# Searching crystals that contain arsenic for a target minimum direct gap

Using PBE0@PBE in GPAW 26.7.0, we calculate the minimum direct gap of candidates from a set of 9 crystals that contain arsenic, one at a time, until one lies within 0.1 eV of 1.4 eV. The geometries come from an earlier relaxation with r2SCAN. The following table gives the known mean atomic mass for each candidate.

```
candidate     structure  mean atomic mass (u)
BaSrCd4As4        P-3m1                 97.43
Sr2Ca2As2O         Cmm2                 60.18
Zr7As4O8            P-1                 56.12
RbAsF6              R-3                 34.30
SnAs2H5CI3         Amm2                 55.53
Al4As3P              Cm                 45.46
GaBAs2              R3m                 57.59
AlAs        zinc blende                 50.95
B5Sb3As2           Imm2                 56.92
```

The choice is guided by what earlier results show for crystals that contain arsenic: where the mean atomic mass is higher, the minimum direct gap is mostly smaller.

Our first candidate, Zr7As4O8, gives a minimum direct gap of 1.9 eV. The value is above the target, so we go to a higher mean atomic mass. Sr2Ca2As2O, with 60.18 u, gives 2.8 eV. The result for Sr2Ca2As2O breaks the rule of thumb, a reminder that the mean atomic mass is not the only factor. The search continues. We are above the target. The next crystal, BaSrCd4As4, has a higher mean atomic mass (97.43 u) and gives 1.4 eV. Its value is close enough to 1.4 eV, which makes it the crystal we wanted. The search took three runs.